Finding the right biaxial strain in the (001) plane for a target minimum direct gap in GaP (zinc blende)

At which biaxial strain in the (001) plane does the minimum direct gap of GaP (zinc blende) come to 2.593 eV, within 0.020 eV? I tried to answer this with G0W0@PBEsol calculations in VASP. I used crystal structures that had already been relaxed with PBEsol. Only the following settings could be computed: -1.5, -0.75, 0, +0.75 and +1.5 %.

At 0 %, the result is 2.735 eV. Too high, but a single run does not show which way the value moves. A second run at +1.5 % gives 2.475 eV.

By a straight line through the last two points, the target should lie around +0.82 %. At +0.75 %, the nearest setting, the result is 2.604 eV. That is close enough to the target of 2.593 eV, so the search ends after three runs.